Task: find the biaxial strain in the (0001) plane at which Cs2O (R-3m) has a maximum zone-centre phonon frequency without LO shift of 292.18 cm⁻¹ ± 1.00 cm⁻¹, using PBEsol in ABINIT. Calculations are limited to the settings -2.25, -1.5, -0.75 and 0 %.

The first run, at 0 %, gives 288.47 cm⁻¹.
Since the first run, at an extreme setting, came out too low, the search can only move in one direction. -1.5 % is next and yields 303.71 cm⁻¹.
Since the runs at -1.5 % and 0 % bracket the target, we try -0.75 % in between and get 295.01 cm⁻¹.
Result: no suitable setting. The target 292.18 cm⁻¹ falls between the results of the adjacent settings -0.75 % and 0 %, both outside the tolerance. Best is -0.75 %, with 295.01 cm⁻¹, and a linear estimate gives about -0.43 %.